The target is a minimum optical phonon frequency of 99.61 cm⁻¹ (within 2.00 cm⁻¹) for InF3 (ReO3 type). Calculations with MACE-MPA-0+D3(BJ) in MACE locate the required biaxial strain in the (110) plane. The accessible settings are limited to -3, -2, -1 and 0 %.

We start at -2 % and obtain 87.19 cm⁻¹. Below target after one run, the search continues at -1 %, with a result of 100.33 cm⁻¹. Agreement with the target of 99.61 cm⁻¹ is within the tolerance, which concludes the search after two runs.